### Screening films with (10-10) faces that contain germanium by density of states near the Fermi level

Here the goal is a density of states near the Fermi level of 0.630 states/eV per atom, to within 0.020 states/eV per atom, among 9 films with (10-10) faces that contain germanium. I did the calculations one by one with PBE in VASP.

Earlier calculations give the mean nearest-neighbour distance of each candidate, listed in the table below.

| candidate | crystal structure | film | mean nearest-neighbour distance (Å) |
|---|---|---|---|
| TiPdGe(10-10) | P-62m | 9.6 Å | 2.57 |
| GePb2C(10-10) | P6_3mc | 7.1 Å | 2.44 |
| Ni2Ge(10-10) | P6_3/mmc | 7.0 Å | 2.37 |
| Mg5Ge(10-10) | R32 | 7.8 Å | 2.83 |
| Cr3Ge3Te4S2(10-10) | – | 11 Å, S at the surface | 2.61 |
| FeGe(10-10) | P6/mmm | 5.7 Å | 2.42 |
| CrGeTe2(10-10) | P-3m1 | 14.4 Å | 2.83 |
| Cr3GeSb2(10-10) | – | 10 Å, Ge at the surface | 2.62 |
| Ni2Ge3(10-10) | P-3m1 | 10.5 Å | 2.39 |

In earlier results for films with (10-10) faces that contain germanium, the ones with a larger mean nearest-neighbour distance mostly had a lower density of states near the Fermi level, which is what I used here.

I started with Cr3Ge3Te4S2(10-10), which gives 0.353 states/eV per atom.

To bring the value up, Ni2Ge(10-10) is chosen for its smaller mean nearest-neighbour distance (2.37 Å). Result: 0.783 states/eV per atom.

A straight line through the last two results puts the target at a mean nearest-neighbour distance of about 2.46 Å. Of the candidates left, GePb2C(10-10) comes nearest with 2.44 Å, and it gives 0.502 states/eV per atom.

The straight line through the last two points hits the target around a mean nearest-neighbour distance of 2.41 Å. FeGe(10-10) is closest among the rest, with 2.42 Å, and gives 0.644 states/eV per atom.

So this crystal is the answer, after four runs.